Which of 10 crystals that contain tin has a band gap of 1.1 eV, within 0.1 eV? We calculate the band gap of one candidate at a time with PBE in Quantum ESPRESSO. The atomic positions and cell shapes are relaxed beforehand with PBE+D3(BJ).

For each candidate, the table lists the mean atomic mass, which is known beforehand.

| candidate | mean atomic mass (u) |
|---|---|
| HfSnSe4 (P2/m) | 102.18 |
| TaSnSeS3 (P3m1) | 79.14 |
| HfSnSe3S (P3m1) | 94.36 |
| PtSnSe4 (P2/m) | 104.95 |
| VSnS4 (P2/m) | 49.65 |
| VSn2Te3Se3 (P3m1) | 100.90 |
| CdSnO2 (P4mm) | 65.78 |
| SnSe2 (CdI2 type) | 92.22 |
| ZnSnO2 (P4mm) | 54.02 |
| SnSeS (P6_3mc) | 76.58 |

Among crystals that contain tin, a higher mean atomic mass mostly goes with a smaller band gap, according to earlier results. The search uses this to pick its next candidate.

We begin with SnSe2, which gives 0.3 eV. Since the value lies below the target, we choose ZnSnO2 for its lower mean atomic mass, 54.02 u. Its result is 1.5 eV. A linear estimate from the last two results points to a mean atomic mass near 66.75 u. The closest candidate left is CdSnO2, at 65.78 u, which yields 0.5 eV. Here the trail runs out. To reach 1.1 eV, the crystal should have a mean atomic mass between 54.02 u and 65.78 u, judging by the results so far and the rule that steers the search. None of the remaining candidates lies in that range. The nearest result comes from ZnSnO2, which reaches 1.5 eV.